We search 10 crystals of four elements for a band gap of 2.41 eV, within 0.10 eV, and calculate the band gap for one candidate at a time with revTPSS in VASP. We first relax all structures with PBEsol and then carry out the calculations on them.

The table below lists the known mean atomic mass of each candidate.

```
candidate          mean atomic mass (u)
CaVPbO4 (I4mm)                     51.7
Li2TaAsO6 (R3)                     36.6
Y2ScAlO6 (P4/mmm)                  34.6
Ba2ZrTaO6 (Fm-3m)                  64.3
YGa2InN4 (Pmmm)                    49.9
Ba3Ti2SnO9 (Pmm2)                  51.4
ScZnAlO4 (R3m)                     28.8
CaZr3Pb2O9 (P4mm)                  58.1
BaSrRu2O6 (Amm2)                   52.3
YSc2Ga2N5 (I4mm)                   38.8
```

Earlier results for crystals of four elements show that those with a higher mean atomic mass mostly have a smaller band gap. I use this to guide the choice.

We start with ScZnAlO4, whose band gap comes out at 3.22 eV. Since the last value is too high, the next candidate is Y2ScAlO6, with a higher mean atomic mass of 34.6 u. We obtain 2.43 eV. The result falls within the tolerance, so this is the crystal the search is after.